**AlN (wurtzite): finding the biaxial strain in the (0001) plane that gives a wanted minimum direct gap**

We looked for the biaxial strain in the (0001) plane at which the minimum direct gap of AlN (wurtzite) comes to 4.037 eV, allowing a tolerance of 0.020 eV. Each run used AM05 in Quantum ESPRESSO 7.5. Calculations are available only at the following settings: -0.75, 0, +0.75 and +1.5 %.

The first run, at −0.75 %, gives 4.192 eV.

The first run sat at one end of the available settings and its value came out too high. That leaves only the settings on one side, so the next run uses 0 %, which gives 4.039 eV. That is close enough to the target of 4.037 eV, and the search ends.